The question here is at which biaxial strain in the (0001) plane the mean nearest-neighbour distance of GaInAsP (P3m1) reaches 2.5058 Å, within 0.0010 Å. Calculations with PBE in VASP answer it. One thing to be aware of is that the setting cannot be varied freely. Runs are possible at 0, +1, +2 and +3 % and at no other values.

A first run at +2 % gives 2.5128 Å. The current result is too high, and stretching a crystal usually moves its atoms apart. Putting those two together, the next setting to try was +1 %. It gave 2.5060 Å. That is close enough to 2.5058 Å, so no further runs were needed.